Which of 10 crystals that contain hafnium has a density of 10.9 g/cm³, within 0.2 g/cm³? Calculations with MACE-MPA-0 in MACE answer this, one candidate at a time. The table below lists the mean atomic mass, already known, for each of the candidates.

```
candidate           mean atomic mass (u)
SrHfO3 (I4/mcm)                    62.82
HfSi2O6 (C2/c)                     36.74
ZrHf4PC4 (R3m)                     88.42
HfW2N3 (I4/mmm)                    98.03
BaHfTi2O6 (R32)                    50.75
HfTi2N3 (I4/mmm)                   52.71
Sr2LaHfO6 (Fm-3m)                  58.86
SrHf2PbO6 (P4/mmm)                 74.78
Zr3HfO8 (Pm-3m)                    48.35
HfSi4GeP8 (I-4)                    43.66
```

Previous calculations on crystals that contain hafnium indicate that the density is mostly higher where the mean atomic mass is higher. This relation, limited to crystals that contain hafnium, is used to choose the next candidate.

Taking BaHfTi2O6 as the first candidate, we obtain a density of 6.8 g/cm³. The value is below the target, and the next candidate is therefore SrHf2PbO6, whose mean atomic mass of 74.78 u is higher. Its result is 8.7 g/cm³. Since the result falls short of the target, we turn to a higher mean atomic mass and take ZrHf4PC4, with 88.42 u, which gives 10.8 g/cm³. That agrees with 10.9 g/cm³ within the tolerance, so this crystal is the one we were looking for.